The question addressed here was at which share of Sb replaced by Sn the distance to the site's neighbours of RuSb2 (Pnnm) would equal 2.925 Å to within 0.001 Å. It was answered with PBE calculations in VASP 6.6.1. The grid of settings comprised 0, 6.25, 12.5 and 25 % only.

A first calculation was made at 0 % and gave 2.895 Å. Since the result from the extreme setting used first was too low, all remaining candidates lay on one side of it. The run with 6.25 % followed and yielded 2.913 Å. A straight line through the last two runs reached the target at about 10.4 %. The nearest available setting was 12.5 %, which gave 2.918 Å. A linear estimate from the last two runs placed the target near 21.2 %, so the next run was made at 25 %, the closest available setting. It gave 2.925 Å. The value was within the tolerance, and the search was complete after four runs.

In the order of execution, the runs described in this section were as follows.

| share replaced (%) | mean distance to neighbours (Å) |
|---|---|
| 0 | 2.895 |
| 6.25 | 2.913 |
| 12.5 | 2.918 |
| 25 | 2.925 |